To find out at which pressure the volume per atom of CoPd (R-3m) equals 12.327 Å³ to within 0.030 Å³, a series of PBEsol calculations was run in GPAW. Only the settings 0, 3, 6, 9 and 12 GPa were available for the runs.

A first run was made at 6 GPa and gave 12.478 Å³. It is known that pressure lowers the volume per atom. As the current value was too high, this pointed towards 12 GPa, and that run returned 12.193 Å³. A straight line through the last two runs reaches the target at about 9.2 GPa, so the next run was made at the nearest available setting, 9 GPa, which gives 12.331 Å³. This value is sufficiently close to the target, and so no further runs were needed.